A survey of crystals of two elements in pursuit of a target minimum direct gap

Calculations with PBE in CP2K are used to identify which of 10 crystals of two elements reaches a minimum direct gap of 4.575 eV, within 0.100 eV. The candidates are treated one at a time. The atomic positions and cell shapes come from a prior relaxation at the LDA level.

The candidates are listed below together with their mean atomic mass, which is known beforehand.

| candidate | mean atomic mass (u) |
|---|---|
| GeO2 (rutile) | 34.9 |
| SnO2 (P4_2/nmc) | 50.2 |
| Nb2O5 (I4/mmm) | 38.0 |
| ZrO2 (P4_2/nmc) | 41.1 |
| GaSb (zinc blende) | 95.7 |
| AlN (wurtzite) | 20.5 |
| Ga2S3 (Imm2) | 47.1 |
| SiO2 (rutile) | 20.0 |
| ZnSe (zinc blende) | 72.2 |
| Ta2O5 (Pbam) | 63.1 |

In crystals of two elements, as earlier calculations show, a higher mean atomic mass mostly coincides with a smaller minimum direct gap. The search takes this tendency as its guide. The search starts with GeO2, which gives 1.721 eV. With the value below the target, SiO2 is chosen for its lower mean atomic mass of 20.0 u. Its result is 5.548 eV. A linear estimate from the last two results gives a mean atomic mass of about 23.8 u. AlN is nearest among those left. Its mean atomic mass is 20.5 u, and it gives 4.610 eV. This is the crystal the search was meant to find, and it took three runs to reach it.